Finding the share of In replaced by Ga that gives InAs (zinc blende) a chosen shear modulus

For InAs (zinc blende) we are looking for the share of In replaced by Ga that gives a shear modulus of 37 GPa, with a tolerance of 1 GPa. The calculations use PET-OMAD-S in UPET 0.3.1. Keep in mind that runs are possible only at 0, 25, 50, 75 and 100 %, and at no other setting.

First we try 50 %. The result is 29 GPa. Too low so far, and one run doesn't tell us the direction. We try 100 % next and get 38 GPa.

That falls within the tolerance, so we are done. For the record, an interpolation between runs puts exactly 37 GPa at roughly 94.4 %.